I want to find the biaxial strain in the (0001) plane at which In4SbAs3 (P3m1) has a density of 5.617 g/cm³, within 0.010 g/cm³. For this I use PBEsol in VASP 6.6.1. For this question I work with the settings -1.6, -0.8, 0, +0.8 and +1.6 % only, because those are the ones at which a run can be done.

To start, I take −0.8 % and get 5.677 g/cm³. Since the value is too high and stretching a crystal usually lowers its density, I shift to 0 %. The result there is 5.613 g/cm³. This is near enough to 5.617 g/cm³, and the search is finished.